Calculations with PBEsol in VASP were run to find the thickness of a film with (10-10) faces that brings the mean nearest-neighbour distance of VAlC2 (P6_3mc) to 1.9321 Å, within 0.0020 Å. Calculations can only be run at 5.7, 8.6, 11.4 and 14.3 Å.

The search begins at 14.3 Å, which gives 1.9176 Å.

Because the opening run already used the outermost setting and came out too low, the search could move in one direction only. The next run used 8.6 Å, with the result 1.9335 Å. Since the result falls within the tolerance of the target, the search ends.